### Finding the biaxial strain in the (110) plane that gives Ge3Pb (P-4m2) the wanted mean nearest-neighbour distance

Which biaxial strain in the (110) plane gives Ge3Pb (P-4m2) a mean nearest-neighbour distance of 2.5599 Å, within 0.0008 Å? Calculations with PBEsol in Quantum ESPRESSO settle this. We pick the answer from -1, -0.5, 0, +0.5 and +1 %, because those are the only settings we can run.

We begin with -0.5 %, which gives 2.5513 Å. With the value too low, we turn to +0.5 %, because stretching a crystal usually moves its atoms apart. This run gives 2.5596 Å. That is close enough to the target of 2.5599 Å, and the search ends.